## Setting the transverse strain of Fe2Co3Ni3 (Pmmm) through the strain along [100] under uniaxial stress

Calculations with MEAM in LAMMPS are used to find the strain along [100] under uniaxial stress that brings the transverse strain of Fe2Co3Ni3 (Pmmm) to 0.832 %, within 0.080 %. Calculations are available only at the following settings: -2.4, -1.2, +1.2 and +2.4 %.

A first run is made at +2.4 %. It gives -0.802 %.

The value so far is too low. Since a crystal that is stretched in one direction usually shrinks across it, the next run uses -1.2 %, which gives 0.430 %.

A straight line through the last two runs reaches the target at about -2.4 %. The nearest available setting, -2.4 %, gives 0.887 %.

The target of 0.832 % is thus met within the tolerance, and the search stops here.

The table lists each of these runs in sequence.

```
strain (%)  transverse strain (%)
2.4                        -0.802
-1.2                        0.430
-2.4                        0.887
```